We look for a minimum direct gap of 3.799 eV, within 0.100 eV, among 14 crystals that contain oxygen. The minimum direct gap is calculated with PBE+D3(BJ) in SIESTA, one candidate at a time. We did not relax the structures with the same method. That step was done with PBE. For each candidate we already know the mean atomic mass. The table lists it.

```
candidate   structure  mean atomic mass (u)
SiGeO4           P2_1                  27.5
Zn2SiO4         I-42d                  31.8
Mg3Zn2CdO6       P3m1                  34.3
CdSO4          Pmn2_1                  34.7
SiO2           rutile                  20.0
Na4SiGeO6          Cm                  24.1
Ba2In2O5         Ima2                  64.9
Sr4Sb2O        I4/mmm                  87.1
SiGeN2O            Cm                  28.9
Mg2ZnCdO4         R3m                  36.3
K4I2O          I4/mmm                  60.9
Na2BiSbO6          R3                  47.3
GeO2           rutile                  34.9
Ga2O3            R-3c                  37.5
```

Earlier results give us a rule of thumb for crystals that contain oxygen. When the mean atomic mass is higher, the minimum direct gap is mostly smaller. This guides which candidate we try.

1. We start with K4I2O. The result is 1.318 eV.
2. This is too low, so we go to a crystal with a lower mean atomic mass. That is SiGeN2O, with 28.9 u. Its result is 3.786 eV.

This is the crystal we were looking for.